Selecting among crystals that contain cadmium by their minimum direct gaps

The aim is to find, among 10 crystals that contain cadmium, one with a minimum direct gap of 0.779 eV to within 0.040 eV. I compute the minimum direct gap for one candidate at a time using WC in GPAW. The geometries come from an earlier relaxation with PBEsol, not from the method used for the properties. The following table lists the mean atomic mass of all candidates, which is known beforehand.

<table>
<tr><th>candidate</th><th>structure</th><th>mean atomic mass (u)</th></tr>
<tr><td>Cd2SeS</td><td>R3m</td><td>84.0</td></tr>
<tr><td>ZnCdSe2</td><td>P6_3mc</td><td>83.9</td></tr>
<tr><td>Cd3Se2S</td><td>Imm2</td><td>87.9</td></tr>
<tr><td>MgCdSe2</td><td>R3m</td><td>73.7</td></tr>
<tr><td>MgCd3Sn4O8</td><td>P3m1</td><td>60.3</td></tr>
<tr><td>MgCdSeS</td><td>P3m1</td><td>61.9</td></tr>
<tr><td>Be2CdN2</td><td>P-3m1</td><td>31.7</td></tr>
<tr><td>MgZn2CdO4</td><td>Amm2</td><td>41.4</td></tr>
<tr><td>ZnCdRh4O8</td><td>F-43m</td><td>51.2</td></tr>
<tr><td>Zn5CdTe5Se</td><td>P3m1</td><td>96.4</td></tr>
</table>

In earlier results for crystals that contain cadmium, candidates with a higher mean atomic mass mostly showed a smaller minimum direct gap. I choose the next candidate accordingly.

Zn5CdTe5Se is calculated first and gives 0.389 eV. With the result below the target, I move to MgCdSe2, whose mean atomic mass of 73.7 u is lower. The calculation gives 1.214 eV. A linear estimate from the last two points gives a mean atomic mass of about 85.7 u. I therefore calculate Cd2SeS, with 84.0 u the closest remaining, and get 0.558 eV. From a linear estimate based on the last two results, I expect the target near a mean atomic mass of 80.5 u. The nearest remaining candidate is ZnCdSe2, at 83.9 u, which yields 0.587 eV. I stopped the search once no untried candidate remained with mean atomic mass between 73.7 u and 83.9 u, the range implied by my results and by the search rule. In total I made four runs. The closest I came was ZnCdSe2's 0.587 eV.